There are 13 crystals that contain lead to choose from, and the aim is a band gap of 1.412 eV, within 0.100 eV. Each candidate's band gap is computed separately at the HSE06 level in the unnamed plane-wave code. The crystal structures had previously been relaxed with r2SCAN+rVV10. The table below gives the mean atomic mass of each candidate, which is known in advance.

| candidate | structure | mean atomic mass (u) |
|---|---|---|
| GePb3Se4 | C2/m | 126.3 |
| AgPbBrO | P4/nmm | 102.7 |
| ZnPb2H6 | P2_1/c | 54.0 |
| AlPbTe3 | P-31m | 123.4 |
| AgPbSBr | P4/nmm | 106.8 |
| GePb3Se4 | Pm | 126.3 |
| PbO | P6_3mc | 111.6 |
| PbHCl2 | P2_1/c | 69.8 |
| Pb2SeS | P4mm | 131.4 |
| PbO | Pbcm | 111.6 |
| HgPbSe2 | P-6m2 | 141.4 |
| AgPbSeBr | P4/nmm | 118.5 |
| Sr3PbO4 | Amm2 | 66.8 |

Earlier results for crystals that contain lead show that those with a higher mean atomic mass mostly have a smaller band gap, and this guides the choice of candidate.

The calculation for AgPbSeBr, the first candidate, yields 0.000 eV. The next candidate, PbHCl2, has a lower mean atomic mass, namely 69.8 u, since the last result was too low. Its value is 1.391 eV. PbHCl2 meets the target with 1.391 eV, after two runs.